For ZnCd2Te2Se (P3m1), which biaxial strain in the (0001) plane gives a density of 5.798 g/cm³, within 0.008 g/cm³? I find out by running PBEsol calculations in VASP. You can choose among -0.75, 0, +0.75 and +1.5 %, since these are the settings at which runs can be done.

My first run, at 0 %, gives 5.745 g/cm³. The current result is too low. I use the fact that stretching a crystal usually lowers its density to choose the side, and run -0.75 %. The result is 5.798 g/cm³. This meets the target of 5.798 g/cm³ within the tolerance, and the search stops.